The aim is to locate the share of In replaced by Ga for which In4Te2SeS (Cm) has a density of 5.302 g/cm³, accurate to 0.020 g/cm³, and MACE 0.3.16 calculations at the MACE-MPA-0+D3(BJ) level serve this purpose. Because runs can be performed only at 0, 25, 50, 75 and 100 %, the discussion that follows is confined to these settings.

Starting at 50 %, one obtains 5.264 g/cm³. This value is too low, and since a single run cannot show which direction to take, a second run is made at 100 %, giving 5.071 g/cm³. As the previous step moved away from the target, the search turns to the opposite side, at 25 %, where the result is 5.310 g/cm³. This lies within the tolerance, and the search ended there. Exactly 5.302 g/cm³ would, by interpolation between the runs, be attained near 29.3 %.